Calculations with PBE in GPAW are used to determine the biaxial strain in the (10-10) plane at which the density of states near the Fermi level of CoAuAs2 (P-3m1) equals 0.75 states/eV per atom, within 0.01 states/eV per atom. The settings at which a calculation may be performed are restricted to -1.5, 0, +1.5 and +3 %.

At -1.5 %, the calculation yields 0.69 states/eV per atom.

The value from the first run, made at a limiting setting, is too low. The search is thus confined to one side, and +1.5 % is tried next, giving 0.75 states/eV per atom. With 0.75 states/eV per atom at +1.5 %, the result lies within the tolerance, and the search is ended after two runs.